# Elastic constant C44 among crystals of three elements

Among 10 crystals of three elements, which has an elastic constant C44 of 85.5 GPa, within 3.0 GPa? We calculate the elastic constant C44 for one candidate after another with MACE-MPA-0 in MACE 0.3.16. The mean nearest-neighbour distance of each candidate is known from earlier calculations and is listed below.

| candidate | mean nearest-neighbour distance (Å) |
|---|---|
| SrHfSe3 (cubic perovskite) | 2.81 |
| Zn2SeO (P-4m2) | 2.20 |
| Hf3Ge3N8 (R-3m) | 1.99 |
| NbVC (P3m1) | 2.09 |
| Pb2SO (R-3m) | 2.76 |
| NiMoGe (I4mm) | 2.51 |
| Co2CuAg (P4mm) | 2.50 |
| MgCo6Si6 (P6/mmm) | 2.36 |
| Nb2FeRu (P4/mmm) | 2.69 |
| Co2Ni3Si10 (I4/mmm) | 2.33 |

In earlier results for crystals of three elements, crystals with a larger mean nearest-neighbour distance mostly have a lower elastic constant C44. This rule, which applies to crystals of three elements, directs the search. The first candidate is Pb2SO. Its elastic constant C44 comes out as 19.9 GPa. The result falls short of the target. We therefore choose Hf3Ge3N8, whose mean nearest-neighbour distance is smaller (1.99 Å), and obtain 85.2 GPa. This is the required crystal. The search took two runs.